Task: find the biaxial strain in the (0001) plane at which the minimum direct gap of CsGeCl3 (R3m) reaches 3.78 eV, within 0.01 eV. Calculations with G0W0@LDA in ABINIT 10.8.3. Crystal structures were relaxed with PBE before these calculations. Runs are available only at -1.5, -0.75, 0, +0.75 and +1.5 %.

Start at 0 %. Result: 3.70 eV.
Low by more than the tolerance. Second point at +0.75 %: 3.79 eV.
The result is close enough to 3.78 eV. Search ends.
For reference: 3.78 eV exactly at about +0.667 % (interpolated).